### The volume per atom of LaZn (CsCl type) as a function of share of Zn replaced by Mg

This exercise finds the share of Zn replaced by Mg giving LaZn (CsCl type) a volume per atom of 26.750 Å³, within 0.200 Å³. All runs are PBE calculations in the unnamed code. The choice of settings is limited to 0, 25, 50, 75 and 100 %.

At 25 %, the first calculation yields 27.666 Å³. The result exceeds the target. A second run at 75 % is needed to see the trend, and it yields 29.950 Å³. Fitting a straight line to the last two results puts the target near 5 %. The run at 0 %, the nearest setting, gives 26.668 Å³. The result lies within the tolerance, and the target of 26.750 Å³ is met after three runs.